## Selecting a crystal with a target ionisation energy from films that contain oxygen

Calculations with r2SCAN+D3(BJ)-ATM in the unnamed plane-wave code are used to search 9 films that contain oxygen for one whose ionisation energy comes to 6.6 eV, allowing a deviation of 0.1 eV, with one candidate calculated at a time. Structural relaxation had been performed earlier with r2SCAN, and the resulting crystal structures were used as they were.

As a starting point, the table below collects the band gap of each candidate, as obtained in earlier calculations.

| candidate | crystal structure | film | band gap (eV) |
|---|---|---|---|
| LiNbO2(11-20) | P6_3/mmc | 7.2 Å | 0.55 |
| ScIn2Cu3O6(010) | C2/m | 4.9 Å | 0.91 |
| KNa2AsO4(100) | I-42m | 8.6 Å | 3.87 |
| MgZn4O5(110) | I4/mmm | 6.4 Å | 1.66 |
| LaYO3(10-10) | R32 | 5.2 Å | 2.70 |
| ZrHf3O8(100) | Cmmm | 10.3 Å | 3.06 |
| TiO2(11-20) | P6_222 | 9.5 Å | 3.40 |
| AlInCu2O4(10-10) | P-3m1 | 10.6 Å | 0.66 |
| LiNbO3(001) | C2/c | 4.9 Å | 3.43 |

For films that contain oxygen, earlier results indicate that a larger band gap mostly comes with a higher ionisation energy. This relation is used to direct the search.

Starting with LiNbO2(11-20), the calculation gives an ionisation energy of 3.0 eV.

Because the value is below the target, LiNbO3(001) is tried next, since its band gap of 3.43 eV is larger. It returns 6.6 eV.

It follows that this is the crystal being looked for, found after two runs.